Setting thickness of a film with (11-20) faces so that MnNiF6 (R-3) has the wanted mean nearest-neighbour distance

Question: at which thickness of a film with (11-20) faces does the mean nearest-neighbour distance of MnNiF6 (R-3) reach 1.8145 Å, within 0.0010 Å? Answered with r2SCAN calculations in the unnamed plane-wave code. The available settings are 4.9, 7.4, 9.9 and 12.4 Å, and no runs can be made at other values.

Initial setting 7.4 Å gives 1.8001 Å. Too low. One run does not show which way to go, so a second run is made at 12.4 Å: 1.8144 Å. This is within the tolerance, so the search ends.